## Density of Ti8C5 (R-3m) as a function of strain along [0001] under uniaxial stress

Target: a density of 4.732 g/cm³ for Ti8C5 (R-3m), to within 0.004 g/cm³. Variable: strain along [0001] under uniaxial stress. Calculations: PET-OMAD-S, UPET 0.3.1. Calculations are available only at -1.5, -0.75, 0, +0.75 and +1.5 %.

The first run, at 0 %, gives 4.692 g/cm³. The result is too low. The next setting, -1.5 %, was taken on the side indicated by the fact that stretching a crystal usually lowers its density. It gave 4.730 g/cm³. This meets the target within the tolerance. No further runs were made.